This section determines, by PBE calculations in GPAW 26.7.0, the biaxial strain in the (001) plane that brings the minimum direct gap of YGaH2O4 (Pm) to 3.394 eV within 0.010 eV. Only the settings -3, -2, -1 and 0 % can be computed.

The search begins at 0 %, where the value obtained is 3.159 eV. With −2 %, the next run gives 3.325 eV. This setting was chosen because the first run, made at the outermost available setting, gave a value below the target, which leaves settings on one side only. Assuming a straight line through the last two results, the target lies near −2.8 %. The run is made at the closest available setting, −3 %, and gives 3.397 eV. The tolerance is met, and no further runs are needed. The search took three runs.